Finding the strain along [110] under uniaxial stress that gives ZrN (rock salt) the wanted volume per atom

Which strain along [110] under uniaxial stress gives ZrN (rock salt) a volume per atom of 11.73 Å³, within 0.01 Å³? Calculations with PBEsol in VASP settle this. Only -2.4, -1.6, -0.8 and 0 % are available as settings for the runs.

Starting at -2.4 %, we obtain 11.69 Å³. The current value is too low. Physics tells us that stretching a crystal usually gives it more volume. On that basis we pick -1.6 % next and get 11.73 Å³. That is within the tolerance, so no further runs are needed.